The task is to find the biaxial strain in the (0001) plane at which Si3Ge4Sn (R3m) has a density of 4.558 g/cm³, within 0.010 g/cm³. The runs use LDA in SIESTA. Only the following settings are available: -2.25, -1.5, -0.75 and 0 %.

A first calculation at 0 % yields 4.475 g/cm³. The value so far is too low. Since stretching a crystal usually lowers its density, the next setting is −0.75 %, which gives 4.527 g/cm³. The straight line through the last two points meets the target near −1.20 %. Next, then, is −1.5 %, with 4.579 g/cm³. Conclusion: no setting meets the target. −1.5 % and −0.75 % are neighbours, and the target of 4.558 g/cm³ falls between their results without either coming within the tolerance. Closest is −1.5 % at 4.579 g/cm³, and linear interpolation puts the target near −1.20 %.